## Finding the share of Ti replaced by V that gives TiS2 (rutile) the wanted density

The goal is a density of 3.39 g/cm³ for TiS2 (rutile), with a tolerance of 0.03 g/cm³, and the setting we vary is the share of Ti replaced by V. Each run is an r2SCAN calculation in the unnamed code. We can only run the calculation at a fixed set of settings, namely 0, 25, 50, 75 and 100 %.

At 0 %, the first calculation comes out at 3.16 g/cm³. So the opening run was at the edge of the range, and it gave too low a value. There is no room to go further out, which means every remaining candidate is on one side. We take 25 % next and get 3.25 g/cm³.

A linear estimate from the last two points puts the target near 64 %. So we go to 75 %, the closest available setting, and get 3.53 g/cm³. A straight line through the last two results hits the target at roughly 50 %. The nearest setting to that is 50 %, which gives 3.40 g/cm³. That is within the tolerance, so the search ends here, after four runs.